**Finding a target transverse speed of sound among crystals of space group Cm**

Among 15 crystals of space group Cm, we look for a transverse speed of sound of 3.428 km/s, within 0.100 km/s. Calculations with MACE-MPA-0 in MACE test the candidates one after another.

We start from earlier calculations. They give the following mean nearest-neighbour distance for the candidates.

```json
[
  {"candidate": "Ta3Nb3As2P4", "mean nearest-neighbour distance (Å)": 2.530},
  {"candidate": "GaIn5SbAs5", "mean nearest-neighbour distance (Å)": 2.639},
  {"candidate": "ZnCdSn2O6", "mean nearest-neighbour distance (Å)": 2.049},
  {"candidate": "Al2GaIn3Sb4As2", "mean nearest-neighbour distance (Å)": 2.627},
  {"candidate": "Zn3CdHg2Se3S3", "mean nearest-neighbour distance (Å)": 2.489},
  {"candidate": "MgCo5O6", "mean nearest-neighbour distance (Å)": 1.995},
  {"candidate": "AlGa5In2As8", "mean nearest-neighbour distance (Å)": 2.502},
  {"candidate": "Co2Pt5RuSi8", "mean nearest-neighbour distance (Å)": 2.356},
  {"candidate": "Mg2MoSiO7", "mean nearest-neighbour distance (Å)": 1.779},
  {"candidate": "Si2Ge2SN4O", "mean nearest-neighbour distance (Å)": 1.787},
  {"candidate": "YSc4AlN6", "mean nearest-neighbour distance (Å)": 2.176},
  {"candidate": "TaNbWAsP2", "mean nearest-neighbour distance (Å)": 2.498},
  {"candidate": "GaIn5As2N4", "mean nearest-neighbour distance (Å)": 2.187},
  {"candidate": "Al3In2SbAs4", "mean nearest-neighbour distance (Å)": 2.530},
  {"candidate": "LuY3Si6N8O6", "mean nearest-neighbour distance (Å)": 1.801}
]
```

For crystals of space group Cm, earlier results help. When the mean nearest-neighbour distance is larger, the transverse speed of sound is mostly lower. The choice follows this trend. The search begins with Co2Pt5RuSi8. It gives 2.748 km/s. The value is below the target. Next is GaIn5As2N4, with a smaller mean nearest-neighbour distance of 2.187 Å. It gives 2.262 km/s. This goes against the rule of thumb. GaIn5As2N4 moved the result away from the target. Other factors matter besides mean nearest-neighbour distance. The search continues. Since the value is too low, LuY3Si6N8O6 follows, with its smaller mean nearest-neighbour distance of 1.801 Å. The result is 4.395 km/s. Next comes a linear estimate: a mean nearest-neighbour distance of about 1.976 Å. That points to MgCo5O6, whose mean nearest-neighbour distance is 1.995 Å. It gives 3.363 km/s. The search ends with MgCo5O6. Its value of 3.363 km/s lies within the tolerance. Total: four runs.